We look for the pressure that gives Sb2O5 (P2_1/c) a band gap of 0.387 eV, to within 0.010 eV. Each run is a vdW-DF2 calculation in SIESTA. Each crystal structure was first relaxed with r2SCAN, then used in these calculations. Only a limited set of settings is available. It consists of 0, 2.5, 5 and 10 GPa.

First try: 2.5 GPa. This gives 0.462 eV.
The result is too high. One run says nothing about direction. So 5 GPa is tried. The result is 0.532 eV.
By a straight line through the last two points, the target lies at about -0.2 GPa. The run at 0 GPa, the nearest setting, gives 0.391 eV.
This is within the tolerance. The search ends.